Here we search 8 crystals of space group Pmm2 for a lattice thermal conductivity at 300 K of 10.8 W/(m K), allowing 0.5 W/(m K). The calculations use PET-MAD-S 1.6 in UPET 0.3.1 and treat one candidate at a time. For reference, we list the transverse speed of sound of each candidate. These values come from earlier calculations.

| candidate | transverse speed of sound (km/s) |
|---|---|
| Ga4SbAsP2 | 2.9 |
| CdHgSeS | 1.5 |
| GaIn5SbP5 | 2.5 |
| GaIn5BiP5 | 2.2 |
| GaIn3Sb4 | 2.0 |
| MgCdSeS | 2.1 |
| ZnCdSeS | 2.1 |
| AlInSbP | 2.5 |

To choose among the candidates, we use a trend seen in earlier results for crystals of space group Pmm2: those with a higher transverse speed of sound mostly show a higher lattice thermal conductivity at 300 K.

Our starting candidate is CdHgSeS. Its lattice thermal conductivity at 300 K turns out to be 0.8 W/(m K). We are below the target, and a crystal with a higher transverse speed of sound comes next: GaIn3Sb4, at 2.0 km/s. Its result is 11.0 W/(m K). GaIn3Sb4 meets the target with 11.0 W/(m K), against 10.8 W/(m K), after two runs.